## Screening of crystals that contain hydrogen for a target minimum direct gap

The task is to find, among 10 crystals that contain hydrogen, one whose minimum direct gap equals 1.860 eV within 0.100 eV. Each candidate is calculated in turn with VASP 6.6.1 at the MS2 level. The geometries used here had been relaxed with PBE+D3(BJ). The mean atomic mass of each candidate is already known and is listed below.

```json
[
  {"candidate": "InAgH4O4 (P2/m)", "mean atomic mass (u)": 29.07},
  {"candidate": "K2CaH2Br2 (P4/mmm)", "mean atomic mass (u)": 40.01},
  {"candidate": "TiSb2H2O6 (P-3m1)", "mean atomic mass (u)": 35.40},
  {"candidate": "K2CaH2Cl2 (P4/mmm)", "mean atomic mass (u)": 27.31},
  {"candidate": "K2CaH2I2 (P4/mmm)", "mean atomic mass (u)": 53.44},
  {"candidate": "AgAsH4O4 (P2/m)", "mean atomic mass (u)": 25.08},
  {"candidate": "HfSb2H2O6 (P-3m1)", "mean atomic mass (u)": 47.27},
  {"candidate": "AgSbH4O4 (P2/m)", "mean atomic mass (u)": 29.77},
  {"candidate": "ZrSb2H2O6 (P-3m1)", "mean atomic mass (u)": 39.34},
  {"candidate": "YAgH4O4 (P2/m)", "mean atomic mass (u)": 26.48}
]
```

Among crystals that contain hydrogen, those with a higher mean atomic mass have mostly been found to have a larger minimum direct gap as well. The choice is guided accordingly.

1. The first candidate is K2CaH2I2, and its minimum direct gap comes out as 4.004 eV.
2. Since the result is too high, a lower mean atomic mass is required. The candidate ZrSb2H2O6 (39.34 u) gives 3.589 eV.
3. As the value lies above the target, YAgH4O4 is selected, having a lower mean atomic mass of 26.48 u. It gives 1.802 eV.

This is the crystal that was sought, and the search ends after three runs.